## Progress on screening crystals that contain tellurium by mean nearest-neighbour distance

We have 10 crystals that contain tellurium and want one whose mean nearest-neighbour distance is 2.863 Å, give or take 0.030 Å. The mean nearest-neighbour distance is calculated with PBE in GPAW, one candidate at a time. The table gives the known mean atomic mass of each candidate.

| candidate | structure | mean atomic mass (u) |
|---|---|---|
| Hg4TeSeS2 | P3m1 | 134.13 |
| Zn4TeSeO2 | P-42m | 62.51 |
| Al4Te2SeS | Pm | 59.27 |
| GeSb2Te2Se2 | I-4m2 | 104.18 |
| CsInTeSe | Pmm2 | 113.58 |
| NaBiTe2 | P3m1 | 121.79 |
| CdPbTe2 | C2/m | 143.70 |
| Li6TeC | P-6m2 | 22.66 |
| Cd5HgTeSe2S3 | Pm | 95.36 |
| Al2TeN | R-3m | 48.89 |

We lean on earlier results for crystals that contain tellurium, in which a higher mean atomic mass mostly goes together with a larger mean nearest-neighbour distance.

The search opens with NaBiTe2. Its mean nearest-neighbour distance is 2.968 Å.

Too high. Going to a lower mean atomic mass, we tried GeSb2Te2Se2 (104.18 u) and got 2.898 Å.

Drawing a straight line through the two latest results, the target should sit at a mean atomic mass of roughly 95.37 u. Among those left, Cd5HgTeSe2S3 is nearest at 95.36 u. Its result is 2.608 Å.

After three runs, we have not found the crystal we were looking for. The results and the search rule point to a mean atomic mass between 95.36 u and 104.18 u, aiming at 2.863 Å, yet no candidate left to try has a value there. Of everything computed, GeSb2Te2Se2 came closest with 2.898 Å.